### Which of the films that contain sulfur has the desired ionisation energy

Which of 11 films that contain sulfur has an ionisation energy of 5.10 eV, within 0.08 eV? To answer this, PBEsol calculations are run in GPAW on one candidate after another. For each candidate, the band gap is already known from earlier calculations. These values are listed below.

\begin{tabular}{lrrr}
\hline
candidate & crystal structure & film & band gap (eV) \\
\hline
NaS(10-10) & P-62m & 4.4 Å & 1.01 \\
Hg3Te2S(11-20) & P3m1 & 6.7 Å & 0.79 \\
Ga2SeS2(010) & Cc & 9.8 Å & 1.52 \\
MgS(110) & rock salt & 7.3 Å & 1.81 \\
AlAgSeS(010) & Cc & 8.2 Å & 1.79 \\
SnPbSeS(11-20) & R3m & 6.3 Å & 0.29 \\
Sr3Cd2S5(001) & – & 15 Å, Cd at the surface & 0.43 \\
Sn3Se2S(10-10) & P-3m1 & 10.8 Å & 0.20 \\
CdPb2SeS2(10-10) & P-3m1 & 7.1 Å & 1.05 \\
LiGaS2(10-10) & P-3m1 & 9.2 Å & 1.51 \\
Lu2S3(0001) & R-3c & 12.0 Å & 2.14 \\
\hline
\end{tabular}

Among films that contain sulfur, earlier results show that those with a larger band gap mostly also have a higher ionisation energy. This trend guided the choice of candidates.

Starting with Ga2SeS2(010), the calculated ionisation energy is 6.03 eV.

As this is above the target, the next candidate is NaS(10-10), whose band gap of 1.01 eV is smaller. Its calculation yields 3.42 eV.

A linear estimate from the two most recent results places the target near a band gap of 1.34 eV. Among the crystals left, LiGaS2(10-10), with 1.51 eV, is closest and yields 6.27 eV.

Since the result lies above the target, the next candidate should have a smaller band gap. This is CdPb2SeS2(10-10), with 1.05 eV, and its calculation gives 5.07 eV.

Since this lies within the tolerance, the crystal in question is the one sought, and the search stops after four runs.